We are looking among 15 crystals that contain phosphorus for one with a Young's modulus of 42.9 GPa, give or take 6.0 GPa. Candidates are calculated one by one with PET-OMAD-S in UPET 0.3.1. Here is the formation energy of each candidate, taken from earlier calculations:

```
candidate      structure  formation energy (eV/atom)
Ga4InP5             Imm2                       -0.35
LiCu4As2P         P4/mmm                       -0.01
Ga3In3Sb2AsP3         Cm                       -0.17
Al3As2P               Cc                       -0.48
Cd2Sn2AsP3            Pc                       -0.06
Ta3P2C               R32                       -0.63
Ga3SbP2            I-4m2                       -0.26
In2CdSnAs3P           P1                       -0.13
Al7As5P2             R3m                       -0.46
Mg2GeSnP4            I-4                       -0.29
Al6AsPN4            P3m1                       -0.87
Al2Ga4AsP2N3          C2                       -0.48
GaB2P3             I-4m2                       -0.26
Al6PN5              P3m1                       -1.19
Al2In2SbAs2P          C2                       -0.26
```

Earlier results for crystals that contain phosphorus show that a higher formation energy mostly goes with a lower Young's modulus. We use that to guide the choice.

Starting with Al2In2SbAs2P, we get a Young's modulus of 73.7 GPa.

That is too high, so we move to a crystal with a higher formation energy: In2CdSnAs3P, at -0.13 eV/atom. It gives 66.9 GPa.

Above target, so on to LiCu4As2P, where the formation energy is higher (-0.01 eV/atom). It gives 38.8 GPa.

So this is the one, and the search ends here.